Which of 9 crystals of space group R3m that contain sulfur has an elastic constant C12 of 51 GPa, to within 2 GPa? The elastic constant C12 is calculated with PET-OMat-S+D3(BJ) in UPET, one candidate at a time. Earlier calculations give the formation energy of each candidate, as listed below.

| candidate | formation energy (eV/atom) |
|---|---|
| Zn7Se2S5 | −0.8032 |
| Sc4CdAs4S | −0.7846 |
| InSbTe2S | −0.2284 |
| CdSnS2 | −0.3916 |
| Ga2TeS | −0.4451 |
| Zn2BeS3 | −0.9194 |
| K4PbCS | 0.0092 |
| Cd3HgSe3S | −0.4724 |
| In4Se3S | −0.5130 |

For crystals of space group R3m that contain sulfur, earlier results link a higher formation energy with a lower elastic constant C12 in most cases. That trend steers the choice of candidate.

1. The search starts with Cd3HgSe3S, whose elastic constant C12 comes out at 42 GPa.
2. That is too low, so next comes a crystal with a lower formation energy: In4Se3S, at −0.5130 eV/atom. It gives 19 GPa.
3. In4Se3S does not follow the guide: its result is further off. Formation energy alone does not decide the matter, and the search continues. Since the value is too low, Zn7Se2S5 is chosen for its lower formation energy of −0.8032 eV/atom. Its result is 50 GPa.

This is the crystal that was looked for, so the search ends here.